The question was at which pressure the mean nearest-neighbour distance of Ru2AsS (Pmm2) reached 2.349 Å, within 0.002 Å. We answered it with LDA calculations in the unnamed plane-wave code. Runs were possible only at 0, 5, 10 and 15 GPa.

First we tried 0 GPa. That gave 2.374 Å.
Pressure usually brings the atoms closer together. The value so far was too high, so this fixed the side to search. We ran 10 GPa and obtained 2.350 Å.
That fell within the tolerance. No further run was needed.